## Si5GeN8 (Pm): finding the strain along [010] under uniaxial stress that gives the wanted density

Our target is a density of 3.36 g/cm³ for Si5GeN8 (Pm), within 0.01 g/cm³. We vary the strain along [010] under uniaxial stress and calculate each setting with GFN1-xTB in tblite. We restrict the search to -3, -1.5, 0, +1.5 and +3 %, since the setup allows runs at these settings only.

Our first run uses 0 % and returns 3.33 g/cm³. The result so far is too low. Since stretching a crystal usually lowers its density, the search moves to −3 %, which gives 3.39 g/cm³. The last two runs define a straight line that meets the target at roughly −1.5 %. We take −1.5 %, the nearest available setting, and obtain 3.36 g/cm³. The value is close enough to 3.36 g/cm³, so no further runs follow.